Using GPAW with r2SCAN+D3(BJ), we change the pressure for S (C2/m) until its density lies within 0.030 g/cm³ of 2.905 g/cm³. Calculations are limited to the settings 0, 2, 4 and 8 GPa.

Starting point: 0 GPa, giving 2.274 g/cm³.
The value so far is too low. Since pressure raises the density, the next setting is 2 GPa, which gives 2.501 g/cm³.
From a straight line through the last two points, the target lies at about 5.6 GPa. At 4 GPa, the nearest available setting, the run gives 2.655 g/cm³.
A straight line through the last two runs reaches the target near 7.2 GPa. The nearest available setting is 8 GPa, which gives 2.894 g/cm³.
The result is close enough to 2.905 g/cm³, and the search ends here.